### Tuning the density of Ta (bcc) by pressure

Objective: find the pressure at which the density of Ta (bcc) reaches 17.15 g/cm³ within 0.02 g/cm³. Each run is an EAM calculation in LAMMPS 22 Jul 2025. Runs are available only at the following settings: 0, 1.5, 3 and 4.5 GPa.

The first run is made at 1.5 GPa and gives 16.83 g/cm³. As pressure raises the density, a value that is too low indicates on which side to continue. The next run uses 4.5 GPa and yields 17.16 g/cm³. The search is terminated: the tolerance is satisfied after two runs. Interpolation between the runs gives exactly 17.15 g/cm³ at about 4.41 GPa.